**GaBiO3 (R3c): biaxial strain in the (0001) plane needed for a given mean nearest-neighbour distance**

Looking for the biaxial strain in the (0001) plane that gives GaBiO3 (R3c) a mean nearest-neighbour distance of 2.0043 Å (within 0.0008 Å). Using PBEsol in VASP. The available settings are -2.25, -1.5, -0.75 and 0 %. Nothing in between can be run.

Run 1, at 0 %, gives 2.0146 Å.

−1.5 % is next, because stretching a crystal usually moves its atoms apart and the value so far is too high. It gives 2.0044 Å. This is within the tolerance of the target. The search ends.